### Which of the crystals that contain tungsten reaches a target volume per atom

This brief searches 14 crystals that contain tungsten for one whose volume per atom is 20.8 Å³, to within 0.5 Å³. Each candidate is calculated in turn with PBE, using the unnamed plane-wave code. Already available for all candidates is the mean atomic mass, shown in the table.

| candidate | mean atomic mass (u) |
|---|---|
| Ta4W (R-3m) | 181.53 |
| Hf2WS2 (P4/mmm) | 120.99 |
| GaW (P6_3/mmc) | 126.78 |
| WB4C (F-43m) | 39.85 |
| AlW3 (ReO3 type) | 144.63 |
| Ti2WC3 (P-3m1) | 52.60 |
| CsW3 (Im-3m) | 171.11 |
| WSi2C3 (P4mm) | 46.01 |
| KBaLaWO6 (F-43m) | 59.52 |
| Ta5W (Cmmm) | 181.43 |
| MgW (P4/mmm) | 104.07 |
| Zr2W5B (I4/mmm) | 139.06 |
| Zr4W (P4/mmm) | 109.75 |
| WC4 (P6/mmm) | 46.38 |

The choice here is guided by earlier results for crystals that contain tungsten: a higher mean atomic mass mostly comes with a larger volume per atom.

1. First in line is Ti2WC3, with a calculated value of 10.2 Å³.
2. The value falls short of the target, so the next choice is CsW3, whose mean atomic mass is higher at 171.11 u. Its result is 20.8 Å³.

This is the crystal that was sought, and no further candidates need to be checked.